Using PBEsol in VASP, the biaxial strain in the (001) plane is varied until the minimum direct gap of Ba2YNbO6 (Fm-3m) lies within 0.01 eV of 2.93 eV. The available settings were limited to 0, +0.8, +1.6 and +2.4 %.

A first run is made at 0 % and gives 3.04 eV. With the first setting already at the limit of the range and its result too high, every remaining candidate lies on one side. Next in line is +1.6 %, with a result of 2.93 eV. With this value inside the tolerance, the search stops after two runs.